This search looks for the thickness of a film with (010) faces at which the minimum direct gap of ZnCd3Te4 (Cm) comes to 1.66 eV, to within 0.05 eV. PBEsol calculations, run in CP2K 2026.2. We can compute at 4.5, 6.8, 9 and 11.3 Å, and at no setting in between.

Starting at 4.5 Å: 2.60 eV. Run one sat at the edge of the available settings and came out too high. With one side left to search, 6.8 Å is next. Result: 2.05 eV.

Right direction, not far enough. Next run at 9 Å: 1.86 eV. Still short of the target. Further on, at 11.3 Å: 1.67 eV. That meets the target of 1.66 eV within tolerance. Search closed after four runs.